Matching a wanted minimum direct gap within a set of crystals of space group C2

The question was which of 11 crystals of space group C2 had a minimum direct gap of 3.363 eV, within 0.100 eV. The minimum direct gap was calculated with PBE in VASP, one candidate at a time. Previous calculations supplied the formation energy of all candidates, which are set out in the following table.

```
candidate      formation energy (eV/atom)
Zr2HfO6                            -3.240
K4Na4SiGe3As8                      -0.342
K6TaNbS16                          -0.798
Si4GeSnO12                         -2.343
Cs2BiSbO4                          -1.438
Mg2Se3C2O3                         -0.957
Zn2GeO3                            -1.260
AlGa2P3O12                         -2.303
Si2GeSnO8                          -2.122
Al2B3P5                            -0.327
NaLiTaNbO6                         -2.598
```

Earlier results for crystals of space group C2 had shown that those with a higher formation energy mostly had a smaller minimum direct gap, and this guided the choice.

The search began with K4Na4SiGe3As8, which gave 0.779 eV. The value lay below the target. The next candidate therefore had a lower formation energy: Si2GeSnO8, with -2.122 eV/atom, which gave 3.299 eV. The crystal examined last was accordingly the one being looked for.